# A screen of crystals that contain potassium for a target formation energy

Candidates are calculated one after another until one has a formation energy of -3.2254 eV/atom, within 0.1000 eV/atom. The pool holds 12 crystals that contain potassium. The method is PBE in VASP.

The volume per atom of every candidate is known from earlier calculations. It is listed below.

\begin{tabular}{lrr}
\hline
candidate & structure & volume per atom (Å³) \\
\hline
KYTaBiO6 & P4mm & 17.4 \\
KHf2BiO6 & Fm-3m & 14.1 \\
KLaZr2O6 & Amm2 & 14.5 \\
KBiTe2 & R-3m & 38.1 \\
RbKLa2Te4 & C2/m & 40.8 \\
K2NaMnAs2 & Ibam & 28.3 \\
K5Mn2Tl11 & Amm2 & 35.2 \\
K4NaAgCl6 & Cmmm & 29.2 \\
K2NaNiAs2 & Ibam & 26.9 \\
KLaZrHfO6 & I-4 & 14.0 \\
K3SO2 & P3 & 23.2 \\
K2SnBr6 & Fm-3m & 35.5 \\
\hline
\end{tabular}

For crystals that contain potassium, the volume per atom and the formation energy tend to rise together. A larger volume per atom usually means a higher formation energy. The search uses this pattern.

1. Candidate one is KHf2BiO6. The calculated value is -2.5610 eV/atom.
2. The value is too high. The search moves to a smaller volume per atom. For KLaZrHfO6, with 14.0 Å³, the result is -3.2469 eV/atom.

This crystal meets the target of -3.2254 eV/atom. The search ends here.